r2SCANh calculations in the unnamed code are used to identify, among 11 point defects in crystals that contain oxygen, a crystal whose change in volume per atom equals 2.049 % within 0.300 %. One candidate is calculated at a time. Values of the distance to the site's neighbours from earlier calculations are given below for all candidates.

| candidate | crystal structure | defect | mean distance to neighbours (Å) |
|---|---|---|---|
| PbO2 | Pbcn | S-doped, cell of 24 atoms | 2.488 |
| SrTiO3 | I4/mcm | Ba-doped, cell of 40 atoms | 2.329 |
| BaTiO3 | P4mm | Ge-doped, cell of 30 atoms | 2.409 |
| HfO2 | P4_2/nmc | Re-doped, cell of 48 atoms | 1.989 |
| Ca2SnO4 | Pbam | Au-doped, cell of 28 atoms | 2.143 |
| Bi2SeO2 | I4/mmm | 25% Ga | 1.895 |
| Mg2VO3 | Immm | S-doped, cell of 36 atoms | 2.302 |
| Sc2Ge2O7 | C2/m | S-doped, cell of 33 atoms | 2.101 |
| GeNi2O4 | spinel | Br-doped, cell of 28 atoms | 2.371 |
| ZnAg2SiO4 | Pc | Cd-doped, cell of 32 atoms | 2.151 |
| CrIn2TeO8 | Cmmm | N-doped, cell of 24 atoms | 1.650 |

In previous results for point defects in crystals that contain oxygen, the distance to the site's neighbours and the change in volume per atom tend to rise together, so a larger distance to the site's neighbours is taken to indicate a larger change in volume per atom when candidates are selected.

1. Calculation of the first candidate, Ge-doped BaTiO3, gives 11.514 %.
2. The value exceeds the target, so a candidate with a smaller distance to the site's neighbours is chosen. For Bi2SeO2 with 25% Ga (1.895 Å), -1.727 % is obtained.
3. Linear estimation based on the last two results indicates a distance to the site's neighbours of roughly 2.042 Å. The candidate nearest to this, Re-doped HfO2 at 1.989 Å, results in -0.942 %.
4. The target is estimated at a distance to the site's neighbours of about 2.347 Å by a straight line through the last two points, and Ba-doped SrTiO3, with 2.329 Å, is the closest remaining choice. It gives 6.845 %.
5. A linear estimate from the last two results puts the target near a distance to the site's neighbours of 2.120 Å. The nearest remaining candidate, S-doped Sc2Ge2O7, with 2.101 Å, yields 1.874 %.

This result is within the tolerance, so this crystal was identified as the one sought.